Among 10 crystals of space group P-3m1, one with a minimum direct gap of 2.75 eV, within 0.10 eV, is sought. Calculations use revPBE in GPAW, one candidate per run. Candidate volumes per atom from earlier calculations are tabulated below.

| candidate | volume per atom (Å³) |
|---|---|
| Si3Ge | 21.558 |
| MgAl2C2 | 11.824 |
| ScAlCu2O4 | 11.959 |
| BaCd2As2 | 29.105 |
| MgBe2As2 | 16.458 |
| AlInCu2O4 | 12.494 |
| Ba2NaLiPd2H6 | 16.223 |
| MgBe2P2 | 14.642 |
| CaCd2As2 | 25.471 |
| Mg3SO2 | 12.490 |

Within crystals of space group P-3m1, earlier results link a larger volume per atom to a smaller minimum direct gap in most cases. The selection relies on this.

Starting with MgBe2As2, the calculated minimum direct gap is 2.31 eV.

The last value is too low. Moving to a smaller volume per atom, the next candidate is MgBe2P2, with 14.642 Å³. It gives 2.76 eV.

The target of 2.75 eV is met by this crystal, and the search stops here.